We want to find the biaxial strain in the (100) plane that brings the density of InCuAsCl (I2_12_12_1) to 5.118 g/cm³, with a tolerance of 0.005 g/cm³, using LDA calculations in CP2K 2026.2. Runs are available only at -1, 0, +1 and +2 %, and no intermediate settings may be used.

Our first run is made at -1 %, and it gives 5.154 g/cm³. At this stage the value is too high. It is known that stretching a crystal usually lowers its density, and so the setting 0 % should bring the value closer to the target. The run gives 5.115 g/cm³. This is within the tolerance of the target, so the search ends here. By interpolation between the runs, the exact target of 5.118 g/cm³ corresponds to about -0.08 %.